# Share of Te replaced by S required for a target bulk modulus in In3Sb3Te8Se (Cm)

This memo describes a search for the share of Te replaced by S at which In3Sb3Te8Se (Cm) has a bulk modulus of 31.6 GPa, within 0.2 GPa. Each run is a calculation with MACE-MPA-0+D3(BJ) in MACE. Only the settings 37.5, 50, 75 and 100 % can be used for the calculations.

The first run, at 37.5 %, gives 31.0 GPa. The starting setting sat at the edge of what is available, and the value it produced is too low. That leaves only settings on one side. Running 75 % next gives 33.5 GPa.

From the last two runs, a linear estimate places the target near 47 %. The run at 50 %, the nearest available setting, gives 31.6 GPa. That result is close enough to 31.6 GPa, and the search stops.